### Setting strain along [1-100] under uniaxial stress to reach a given volume per atom in Hf2InC (P6_3/mmc)

Hf2InC (P6_3/mmc): vary strain along [1-100] under uniaxial stress until the volume per atom is 17.63 Å³ (tolerance 0.01 Å³). Calculated with MACE-MPA-0 using MACE. Runs are available only at -3, -2, -1 and 0 %.

At 0 %: 17.72 Å³. -2 % was chosen next because stretching a crystal usually gives it more volume and the value so far is too high. It gives 17.54 Å³. Estimate by straight line: -1.0 %. Next run at -1 %: 17.63 Å³. This is within the tolerance around the target of 17.63 Å³, so the search ends here after three runs.